At what biaxial strain in the (001) plane does the density of InCu7O4 (C2/m) reach 6.243 g/cm³, to within 0.004 g/cm³? We answer this with calculations using PBEsol in the unnamed plane-wave code. The settings at which a run can be made are -3, -2, -1 and 0 %, and none besides.

The opening run is made at 0 %, and it returns 6.221 g/cm³.
It is known that stretching a crystal usually lowers its density. With the present result too low, that points us towards -2 %, and the calculation there gives 6.273 g/cm³.
Drawing a straight line through the two most recent results, we expect the target near -0.8 %. We therefore run at -1 %, the closest setting to hand, and obtain 6.246 g/cm³.
We are within the tolerance, so the search is complete.